## Which of the crystals of space group P-6m2 reaches a wanted density

Among 13 crystals of space group P-6m2, I search for a density of 4.31 g/cm³ within 0.30 g/cm³, using PBE in the unnamed plane-wave code for one candidate after another.

The table gives the known mean atomic mass of each candidate.

```
candidate  mean atomic mass (u)
Si2C                      22.73
AlRu5                     88.72
LiRuSe2                   66.49
Ge                        72.63
Mn2AlCu3                  54.58
BaTa2Cu                  140.69
Ba                       137.33
Si2Ge                     42.93
Au                       196.97
AlNi4                     52.35
MnCu5                     62.11
Ge3P2                     55.97
CsAgAs                   105.23
```

My choice was guided by earlier results for crystals of space group P-6m2. In these, a higher mean atomic mass mostly comes with a higher density. Si2C comes first, and its density is 2.91 g/cm³. That is too low, so I take a crystal with a higher mean atomic mass next: Si2Ge, with 42.93 u. It gives 4.39 g/cm³. With this result, the search is complete. This is the crystal I was after.